Selecting among crystals that contain iridium by mean nearest-neighbour distance

There are 11 crystals that contain iridium to choose from. The aim is a mean nearest-neighbour distance of 2.5091 Å, within 0.0200 Å. Candidates are calculated one after the other with PBE in VASP 6.6.1.

The mean atomic mass of all candidates is already available. It is listed below.

```
candidate	mean atomic mass (u)
CoIr2 (CdI2 type)	147.8
CoIr (P-3m1)	125.6
Ni2Ir4Ge3 (Amm2)	122.7
NiCu3Ir2 (P-3m1)	105.6
CoNi6IrSi4Ge4 (Pm)	62.9
Ir2SiGe (P2_1)	121.3
IrRu11 (Pmm2)	108.7
IrSe2 (C2/m)	116.7
Mn6NiIr (P-6m2)	72.6
Ir2WMoO8 (Pmmm)	66.0
CdHgIr2O6 (Amm2)	79.3
```

For crystals that contain iridium, earlier results link mean atomic mass and mean nearest-neighbour distance. When the mean atomic mass is higher, the mean nearest-neighbour distance is mostly larger as well. This guides the search.

1. The first crystal tried is CdHgIr2O6. The result is 2.0956 Å.
2. This result is too low. A crystal with a higher mean atomic mass is tried next. That is Ni2Ir4Ge3, with a mean atomic mass of 122.7 u. It gives 2.5087 Å.

At 2.5087 Å, Ni2Ir4Ge3 meets the target. This took two runs.